### Selection of a crystal with a required electron affinity from films that contain zinc

From a set of 12 films that contain zinc, a crystal with an electron affinity of 4.456 eV (tolerance 0.070 eV) is sought. The calculations are carried out with PBE+D3 in SIESTA 5.4.2, for one candidate at a time. Previous calculations give the following values of the band gap for the candidates.

\begin{tabular}{lrrr}
\hline
candidate & crystal structure & film & band gap (eV) \\
\hline
Zn5Se3S2(110) & – & 10 Å, S at the surface & 1.95 \\
ZnSnO3(100) & C2/m & 12.6 Å & 0.48 \\
ZnCdTeSe(11-20) & R3m & 8.6 Å & 1.64 \\
Zn5Se3O2(110) & – & 10 Å, O at the surface & 0.55 \\
ZnSe(110) & zinc blende & 11.9 Å & 1.86 \\
ZnO(10-10) & wurtzite & 5.6 Å & 1.53 \\
NaZnP(100) & P4/nmm & 12.0 Å & 0.86 \\
Zn3Te2S(10-10) & – & 11 Å, S at the surface & 1.63 \\
MgZn3CdSe5(11-20) & R3m & 6.1 Å & 2.22 \\
MgZnTe2(11-20) & P3m1 & 6.6 Å & 2.57 \\
ZnTe(11-20) & wurtzite & 8.7 Å & 2.31 \\
Mg2Zn3Te5(010) & R3m & 4.4 Å & 2.83 \\
\hline
\end{tabular}

Earlier results for films that contain zinc show that those with a larger band gap mostly have a smaller electron affinity. This trend guides the choice of the next candidate. For the first candidate, MgZn3CdSe5(11-20), the calculation yields 3.493 eV. This lies below the target. With its smaller band gap of 1.63 eV, Zn3Te2S(10-10) is calculated next and gives 3.715 eV. With the value too low, Zn5Se3O2(110) is chosen next for its smaller band gap of 0.55 eV. The calculation returns 4.455 eV. The result is within the tolerance, and the search ends with this crystal.